# Determination of the biaxial strain in the (001) plane that yields a prescribed mean nearest-neighbour distance in ZrPtGe (half-Heusler)

At which biaxial strain in the (001) plane does the mean nearest-neighbour distance of ZrPtGe (half-Heusler) come to 2.6447 Å, within 0.0010 Å? This is determined below with r2SCAN in VASP. The settings considered here are restricted to -4.5, -3, -1.5 and 0 %.

An initial run is made at −1.5 % and results in 2.6607 Å. It is known that stretching a crystal usually moves its atoms apart. With the current value too high, the calculation was therefore repeated at −3 %, which yielded 2.6516 Å. A straight line through the last two runs reaches the target at about −4.1 %. The nearest available setting, −4.5 %, gives 2.6443 Å. The result is therefore sufficiently close to the target of 2.6447 Å, and no further runs were needed.

The calculations are summarised below in the order of their execution.

| strain (%) | mean nearest-neighbour distance (Å) |
|---|---|
| −1.5 | 2.6607 |
| −3 | 2.6516 |
| −4.5 | 2.6443 |